For WMoO6 (Amm2) we are looking for the biaxial strain in the (001) plane that gives a volume per atom of 14.23 Å³, with a tolerance of 0.02 Å³. The calculations use PBEsol in the unnamed plane-wave code. Keep in mind that runs are possible only at -1.6, -0.8, 0, +0.8 and +1.6 %, and at no other setting.

A first run at -1.6 % gives 13.77 Å³. The value so far is too low. We know that stretching a crystal usually gives it more volume, so the next setting should be on the side this points to. That is 0 %, and it gives 13.98 Å³. Putting a straight line through the last two results puts the target at roughly +1.90 %. The closest setting is +1.6 %, and there we get 14.22 Å³. Close enough, so no further runs are needed.